A worked search: band gap across crystals that contain tin

Among 12 crystals that contain tin, we look for a band gap of 2.8 eV. Anything within 0.1 eV will do. The band gap comes from PBE calculations in PySCF, done for one candidate after another. All structures had already been relaxed with PBEsol. The calculations here used those structures. The mean atomic mass needs no new calculation. Here are the known values for all candidates.

```json
[
  {"candidate": "SrCaTiSnO6 (Pmmm)", "mean atomic mass (u)": 39.0},
  {"candidate": "Ti2SnO6 (C222)", "mean atomic mass (u)": 34.5},
  {"candidate": "CdSnPbTe2Se (Cm)", "mean atomic mass (u)": 128.7},
  {"candidate": "SiGeSn2O8 (Cmmm)", "mean atomic mass (u)": 38.8},
  {"candidate": "SnAsO3 (Fm-3m)", "mean atomic mass (u)": 48.3},
  {"candidate": "GdSn3 (Cu3Au type)", "mean atomic mass (u)": 128.3},
  {"candidate": "Si3GeSn2 (I-4m2)", "mean atomic mass (u)": 65.7},
  {"candidate": "CsRbSnF6 (P3m1)", "mean atomic mass (u)": 50.1},
  {"candidate": "GeSn2Pb5 (P3m1)", "mean atomic mass (u)": 168.3},
  {"candidate": "GeSn5 (P3m1)", "mean atomic mass (u)": 111.0},
  {"candidate": "GeSnTe2 (Pm)", "mean atomic mass (u)": 111.6},
  {"candidate": "TaGeSnC (P3m1)", "mean atomic mass (u)": 96.1}
]
```

We can use a trend seen in crystals that contain tin. Those with a higher mean atomic mass mostly have a smaller band gap.

The first candidate is Si3GeSn2. Its band gap comes out at 0.3 eV. With the result below the target, the search moved to Ti2SnO6, whose mean atomic mass is lower at 34.5 u, and obtained 3.6 eV. A linear estimate from the last two results points to a mean atomic mass near 42.1 u. The closest remaining candidate is SrCaTiSnO6, with 39.0 u. Its result is 2.9 eV. This crystal is the one we were looking for.